## Finding the biaxial strain in the (10-10) plane that gives NbMo2N3 (P-6m2) a chosen in-plane stress

This search looks for the biaxial strain in the (10-10) plane that gives NbMo2N3 (P-6m2) an in-plane stress of -3.6 GPa. The tolerance is 0.7 GPa. Each run uses r2SCAN in VASP. Only -1, -0.5, +0.5 and +1 % can be used. Other settings are not available for runs.

At -1 %, the first calculation gives -6.9 GPa. The value so far is too low. It is known that more stretching needs more tensile stress. The next setting is therefore -0.5 %. It gives -3.4 GPa. The target is met. The search ends here, after two runs. Interpolation between the runs puts exactly -3.6 GPa at about -0.529 %.